**Locating a desired value of elastic constant C33 among crystals of space group P-3m1**

To find which of 10 crystals of space group P-3m1 reaches an elastic constant C33 of 126.72 GPa to within 10.00 GPa, candidates were calculated in turn using PET-OMAD-S as implemented in UPET. The candidates and their mean nearest-neighbour distance, as known from earlier calculations, are set out below.

| candidate | mean nearest-neighbour distance (Å) |
|---|---|
| ScNbTe2 | 2.83 |
| GePb2Se3 | 2.92 |
| Rb2PtC2 | 2.15 |
| LaIn2N3 | 2.39 |
| Hf4Mo2CN5 | 2.18 |
| Cu3Pt2 | 2.46 |
| MgPb2S3 | 2.79 |
| Zr4Al2CN | 2.44 |
| GeSn2Te2Se | 2.97 |
| Al2CuAu | 2.51 |

The choice was guided by earlier results for crystals of space group P-3m1, in which a larger mean nearest-neighbour distance usually accompanied a lower elastic constant C33.

The first candidate is LaIn2N3, whose elastic constant C33 comes out as 395.87 GPa. As the value is above the target, GeSn2Te2Se is chosen next for its larger mean nearest-neighbour distance of 2.97 Å, and it gives 65.61 GPa. According to a linear estimate, the target corresponds to a mean nearest-neighbour distance of about 2.86 Å. The candidate closest to this among those left is ScNbTe2 (2.83 Å), with a result of 180.00 GPa. Drawing a straight line through the last two points suggests a mean nearest-neighbour distance of roughly 2.90 Å, and GePb2Se3, at 2.92 Å, is the closest candidate left. Its value is 73.28 GPa. The search ended without a match. Taken together, the results and the rule that guided the search place the sought crystal at a mean nearest-neighbour distance between 2.83 Å and 2.92 Å, yet none of the remaining candidates falls within that interval. The closest value obtained was that of ScNbTe2, at 180.00 GPa.